Finding the pressure that gives ScAlO3 (I4/mcm) the wanted lattice parameter a

At which pressure does the lattice parameter a of ScAlO3 (I4/mcm) reach 4.9963 Å, within 0.0060 Å? To answer this, we ran PBEsol calculations in VASP. We only have calculations at 0, 3, 6 and 12 GPa, so those are the settings to choose from.

A first calculation at 6 GPa comes out at 5.0452 Å. The value so far is too high. Since pressure usually shortens the lattice parameters, the next setting to try is 12 GPa, which gives 4.9943 Å. That result is within the tolerance, which ends the search.